Task: find the biaxial strain in its plane that brings the film height of ZrSnSe2S2 (single layer) to 3.318 Å. The result may deviate by 0.010 Å. We compute with PET-MAD-S 1.6 in UPET. We can run the calculation at -3, -1.5, 0, +1.5 and +3 %, and at no other setting.

At +3 %, the first run yields 3.110 Å. An extreme setting was tried first. The value there is too low. Only one direction is left open. Setting 0 % is run next. It yields 3.213 Å.

From the last two runs, a straight line gives about −3.1 %. We take −3 %, the nearest setting. It returns 3.315 Å. That lies within the tolerance. The search took three runs.